Selection from crystals of three elements for a given density

10 crystals of three elements are candidates. Target density: 6.12 g/cm³, within 0.10 g/cm³. Each is calculated in turn with WC in SIESTA.

Each candidate with its known mean atomic mass:

```
candidate         mean atomic mass (u)
Sc2AlN3 (I4/mmm)                    26
Pb2SeS (R-3m)                      131
NiCu2Ag (R-3m)                      73
Na7Pt4Sb (R3)                       89
HgZnTe2 (R3m)                      130
Cd3Te2Se (Imm2)                    112
NaTi2O4 (Imm2)                      26
Ga3AsN2 (P3m1)                      52
AlIn3Sb4 (R3m)                     107
Sc5Ga2N7 (R-3m)                     33
```

Among crystals of three elements, a higher mean atomic mass has mostly gone with a higher density in earlier results. The choice follows this.

Beginning with AlIn3Sb4, the result is 5.28 g/cm³. The result is too low, so HgZnTe2 follows, its mean atomic mass higher at 130 u. Result 7.02 g/cm³. Linear estimate from the last two results: mean atomic mass about 118 u. Closest remaining is Cd3Te2Se, at 112 u, giving 5.76 g/cm³. The search ended without a match after three runs. From the results so far and the search rule, the wanted crystal should have a mean atomic mass between 112 u and 130 u, but no untried candidate falls in that range. The closest result was that of Cd3Te2Se, at 5.76 g/cm³.